The aim was to find the biaxial strain in the (001) plane at which SrZnPt (Ima2) attained a mean nearest-neighbour distance of 2.769 Å within 0.002 Å. Calculations were performed with PBE in VASP. Only the settings -1.6, -0.8, 0, +0.8 and +1.6 % were available for the calculations.

A first calculation was performed at -1.6 % and yielded 2.741 Å. Because stretching a crystal usually moves its atoms apart and the last result was too low, the search proceeded to 0 %. This run gave 2.760 Å. A linear estimate from the last two runs placed the target near +0.76 %. The run at +0.8 %, the closest available setting, yielded 2.769 Å. The result was accordingly accepted as matching the target of 2.769 Å, and the search was stopped.